The ionisation energy of 16 films that contain strontium is calculated one by one with PBE in Quantum ESPRESSO until one comes to 7.851 eV within 0.200 eV.

Earlier calculations provide the band gap for all candidates, as shown here.

```
candidate        crystal structure                     film  band gap (eV)
Sr2ClF3(11-20)                 R3m                    8.3 Å            5.0
Sr2ZrTiO6(100)                I4/m                   11.4 Å            3.0
SrZnCdP2(0001)                   –  15 Å, Zn at the surface            0.5
Sr2HfTiO6(100)                I4/m                    8.5 Å            2.9
SrAuBi(11-20)             P6_3/mmc                    9.8 Å            0.3
Sr2MgWO6(100)                 I4/m                   11.3 Å            2.1
SrCa2F6(110)                     –   10 Å, F at the surface            6.5
Sr2NF(11-20)                     –    8 Å, F at the surface            0.6
Sr2MgB2O6(100)                C2/m                    4.0 Å            2.5
SrCuO2(001)                   Cmcm                    8.0 Å            0.6
Ba2Sr3O5(001)                    –  13 Å, Ba at the surface            1.2
SrS(001)                         –  12 Å, Sr at the surface            2.6
SrSb2O6(11-20)               P-31m                    8.1 Å            1.9
Sr3H4Br2(111)                    –  10 Å, Br at the surface            2.1
SrZn2Sb2(11-20)              P-3m1                    4.6 Å            1.3
SrTe(110)                rock salt                    7.1 Å            1.0
```

In earlier results for films that contain strontium, those whose band gap is larger mostly have a higher ionisation energy. The selection follows this rule, restricted to films that contain strontium.

The first candidate is Sr2MgB2O6(100), with an ionisation energy of 4.076 eV.

Below target, so a larger band gap is needed. SrCa2F6(110), at 6.5 eV, gives 7.886 eV.

With this result the crystal meets the target of 7.851 eV, after two runs in all.